**Finding a target band gap among crystals of space group P-3m1**

This search goes through 10 crystals of space group P-3m1 to find a band gap of 1.9 eV, within 0.2 eV. We calculate the band gap with HSE06 in VASP for one crystal at a time. A relaxation with r2SCAN precedes these calculations and supplies the structures.

We start from the mean atomic mass of each candidate, which the table gives:

| candidate | mean atomic mass (u) |
|---|---|
| AlIn2Ni3 | 72.12 |
| YSc5N6 | 33.14 |
| YScAl2O6 | 28.38 |
| Hg2SnTe2Se | 142.34 |
| Hg2PbS3 | 117.43 |
| Mg2ZnN2 | 28.40 |
| GaAuTe2 | 130.47 |
| Zr2HfS6 | 61.48 |
| SrCd2Sb2 | 111.19 |
| Al7InN8 | 25.98 |

Earlier results for crystals of space group P-3m1 show that those with a higher mean atomic mass mostly have a smaller band gap, and this guides the choice of the next candidate.

Starting with Hg2SnTe2Se, we find a band gap of 0.0 eV. The value falls short, so the search moves to a lower mean atomic mass. SrCd2Sb2, at 111.19 u, returns 0.6 eV. The last two points, on a straight line, place the target near a mean atomic mass of 43.70 u. We choose YSc5N6, whose mean atomic mass of 33.14 u comes closest, and obtain 0.9 eV. Too low, so we pick a crystal with a lower mean atomic mass, namely Al7InN8 at 25.98 u. It yields 5.2 eV. A linear estimate from the last two results points to a mean atomic mass near 31.47 u. The closest remaining candidate is Mg2ZnN2 (28.40 u), which yields 1.9 eV. Mg2ZnN2 reaches 1.9 eV, close enough to 1.9 eV, and so ends the search after five runs.